For Ti2SiGe (C2/m), the biaxial strain in the (001) plane is varied until the calculated density equals 5.21 g/cm³ within 0.01 g/cm³. All runs use r2SCAN in VASP. Calculations are available only at the settings -1, 0, +1 and +2 %.

A first calculation at 0 % gives a value of 5.34 g/cm³. It is established that stretching a crystal usually lowers its density. Since the value so far is too high, the search moved to +2 %, where the calculation gave 5.22 g/cm³. Since this value is within the tolerance of the target value, no further runs are needed.